### Setting the volume per atom of TiTaAlC (R3m): a search over strain along [11-20] under uniaxial stress

Calculations with PBE in VASP determine the strain along [11-20] under uniaxial stress at which TiTaAlC (R3m) has a volume per atom of 14.505 Å³, to within 0.020 Å³. The available settings are limited to -3, -1.5, 0, +1.5 and +3 %.

Run 1 at 0 % yields 14.325 Å³. Current result: too low. Because stretching a crystal usually gives it more volume, the search moves to +1.5 %. Result: 14.439 Å³. By a linear estimate the target lies at about +2.4 %. The next run is at the nearest available setting, +3 %: 14.543 Å³. Result: no suitable setting. The target, 14.505 Å³, is bracketed by +1.5 % and +3 %, which are adjacent among the available settings. Neither is within tolerance. The nearest value, 14.543 Å³, comes from +3 %. Interpolating linearly gives about +2.5 %.